Target: a maximum zone-centre vibration frequency of 273.14 cm⁻¹ ± 0.70 cm⁻¹ for In4Sb3P (Pmm2). The setting varied is share of Sb replaced by As, and each run is a PET-OMat-S calculation in UPET. The available settings are limited to 0, 33.3, 66.7 and 100 %.

At 66.7 %, the starting point, the result is 284.29 cm⁻¹. This is too high, and a single run does not show which direction to take, so a second run is made at 33.3 %. It gives 279.14 cm⁻¹. The last step went in the right direction but not far enough, so the next run is at 0 %, further on. It gives 273.58 cm⁻¹. This is within the tolerance of the target, so the search ends here.